We want to find the pressure at which TaRu2 (P6_422) has a volume per atom of 14.698 Å³, give or take 0.020 Å³. The runs use PBEsol in VASP 6.6.1. We can run the calculation at 0, 2, 4 and 6 GPa, and at no other setting.

We start at 4 GPa and obtain 14.789 Å³. The result so far is too high, and pressure lowers the volume per atom. On that basis the search continues with 6 GPa, which returns 14.690 Å³. Since this is within the tolerance, we stop here.